Which of 13 crystals with the half-Heusler structure has a maximum zone-centre phonon frequency without LO shift of 288.51 cm⁻¹, within 6.00 cm⁻¹? We answer this by calculating the maximum zone-centre phonon frequency without LO shift with SevenNet-0 in SevenNet, one candidate after the other. For each candidate, the bulk modulus is already available from earlier calculations. The values are as follows.

| candidate | bulk modulus (GPa) |
|---|---|
| AlInAu | 76.49 |
| KInIr | 41.95 |
| TiAlCu | 107.44 |
| LuHgSn | 65.42 |
| KInRh | 41.52 |
| TaNiSi | 159.03 |
| KInPd | 31.27 |
| NiPtSi | 183.61 |
| HfNiSi | 152.24 |
| CoMoSi | 183.47 |
| ZrCoAs | 143.79 |
| AlGaAu | 83.45 |
| NiGeAs | 114.17 |

The search is guided by a trend seen in earlier results for crystals with the half-Heusler structure. Those with a higher bulk modulus mostly also have a higher maximum zone-centre phonon frequency without LO shift. The first candidate is AlGaAu, and its maximum zone-centre phonon frequency without LO shift comes out as 186.77 cm⁻¹. Too low, so we choose a higher bulk modulus. The next candidate is TaNiSi (159.03 GPa), which gives 263.54 cm⁻¹. A linear estimate based on the last two results points to a bulk modulus of about 183.61 GPa. The nearest candidate still available is NiPtSi, with 183.61 GPa. It gives 332.96 cm⁻¹. The linear estimate from the last two results is a bulk modulus of about 167.87 GPa. We take CoMoSi, the nearest candidate left with 183.47 GPa, and obtain 291.57 cm⁻¹. That settles it after four runs: this crystal is the one we were looking for.